### The effective hole mass of AlCl3 (C2/m) as a function of the pressure

At which pressure does the effective hole mass of AlCl3 (C2/m) reach 1.283 mₑ, within 0.010 mₑ? We answer this with a series of r2SCAN calculations in VASP. All structures had previously been relaxed with PBE+D3(BJ), a different method from the one used for the properties. Only the settings 0, 1, 2 and 4 GPa were available for the calculations, and any answer must be drawn from them.

A first calculation at 0 GPa gives 1.568 mₑ. With the first run at a limit of the range and its value too high, the search could move in one direction only. It turned next to 2 GPa, and the result was 1.363 mₑ. Continuing in the same direction, a run at 4 GPa gives 1.285 mₑ, since the last step had not gone far enough. This meets the target of 1.283 mₑ within the tolerance, and the search stops.

Each run described in this section appears in the table below, arranged in the order in which it was made.

```
pressure (GPa)	hole mass (mₑ)
0	1.568
2	1.363
4	1.285
```